We sought the biaxial strain in the (0001) plane at which the volume per atom of AlBiO3 (R3m) reaches 11.52 Å³, within 0.05 Å³. The volume per atom was calculated with PET-OMat-S in UPET. Only -1.5, 0, +1.5 and +3 % are available as settings for the runs.

A first calculation at +1.5 % yields 11.81 Å³. The current result is too high. Because stretching a crystal usually gives it more volume, the search moved to -1.5 %, which gave 11.20 Å³. A straight line through the last two runs points to about +0.1 %. The run at 0 %, the nearest setting, gives 11.50 Å³. This lies within the tolerance, which ends the search after three runs.